## Locating the share of Ni replaced by Co at which FeNi3 (Cu3Au type) attains a given transverse speed of sound

The aim was to find the share of Ni replaced by Co for which FeNi3 (Cu3Au type) has a transverse speed of sound of 2.72 km/s, to a tolerance of 0.02 km/s. Calculations were carried out with EAM in LAMMPS. Runs are available at 0, 33.3, 66.7 and 100 % and at no other settings.

The first calculation, at 100 %, gave 2.41 km/s. An extreme setting was used for the first run, and its value fell short of the target. The remaining candidates therefore all lay to one side of it. Moving to 66.7 % gave 2.57 km/s. The last two results, joined by a straight line, point to about 35 %. A calculation at the nearest available setting, 33.3 %, gave 2.71 km/s. With 2.71 km/s at 33.3 %, the target was met. In total, three runs were required.